## Finding the pressure for a target density in AlPd3Bi2I2 (I-4m2)

The task is to find the pressure that gives AlPd3Bi2I2 (I-4m2) a density of 9.29 g/cm³. The result may differ from the target by 0.03 g/cm³. Each run uses PBE+D3(BJ) in VASP 6.6.1. We can run calculations at the following settings only: 0, 1.5, 3 and 4.5 GPa.

We begin with a run at 0 GPa. This gives 8.62 g/cm³. The last value was too low. It is known that pressure raises the density. We therefore try 1.5 GPa. With this setting the result is 8.88 g/cm³. The last two runs define a straight line. That line meets the target at about 3.9 GPa. The next run is at the nearest available setting, 4.5 GPa, and gives 9.28 g/cm³. This value is close enough to 9.29 g/cm³. The search ends after three runs.